## Data for crystals that contain selenium: locating a given longitudinal speed of sound

This section records a search among 11 crystals that contain selenium for one with a longitudinal speed of sound of 2.761 km/s, with a tolerance of 0.080 km/s. Candidates are calculated one after another with PET-MAD-S 1.6 using UPET. The mean atomic mass of each candidate is already known and is listed below.

```
candidate          mean atomic mass (u)
MgAlSe2I (P2/m)                      67
Hg4Te3Se (I-42m)                    158
Ge2SeS (R-3m)                        64
Mg3Se2S (Cmc2_1)                     44
Cd2PbTe2Se (Cm)                     128
BaW2Se6 (C2/m)                      109
Hf2SeS (Imm2)                       117
MgZnHg6Se2S6 (Cm)                   103
Zr4SeS7 (R3m)                        56
Zn3Cd5SeS7 (R3m)                     66
In6Se7 (P2_1/m)                      96
```

For crystals that contain selenium, previous results indicate that the mean atomic mass and the longitudinal speed of sound tend to move in opposite directions, a higher mean atomic mass mostly accompanying a lower longitudinal speed of sound. The next candidate is chosen with this in mind. Beginning with Mg3Se2S, the result is 5.065 km/s. This is too high, so the next candidate has a higher mean atomic mass: Hg4Te3Se, with 158 u. It gives 2.692 km/s. Being within the tolerance, this crystal satisfies the search, and no further candidates are examined.